Here the search runs over 11 crystals of space group Pn-3m. The aim is a mean nearest-neighbour distance of 2.808 Å, within 0.040 Å, and each candidate is calculated separately with PET-MAD-S 1.6 in UPET. The following table lists the known mean atomic mass of every candidate.

| candidate | mean atomic mass (u) |
|---|---|
| Sn3Bi2 | 154.82 |
| Cd2HF3 | 47.14 |
| Cu2O | 47.70 |
| Hg3As2 | 150.32 |
| Cu2S | 53.05 |
| Ag2S | 82.60 |
| Mg3P2 | 26.97 |
| Ag2O | 77.25 |
| Hg3Sb2 | 169.06 |
| Hg2S | 144.41 |
| Au2O | 136.65 |

For crystals of space group Pn-3m, previous results indicate that the mean atomic mass and the mean nearest-neighbour distance tend to rise together, those with a higher mean atomic mass mostly having a larger mean nearest-neighbour distance. We use this to pick candidates.

First we calculate Hg2S, which gives 2.559 Å. This is too low, so the next candidate should have a higher mean atomic mass: Sn3Bi2, with a mean atomic mass of 154.82 u. It gives 3.147 Å. The two latest results, taken on a straight line, point to a mean atomic mass of roughly 148.82 u. We choose Hg3As2, whose mean atomic mass of 150.32 u is the nearest remaining, and obtain 2.805 Å. This crystal is therefore the one we were looking for.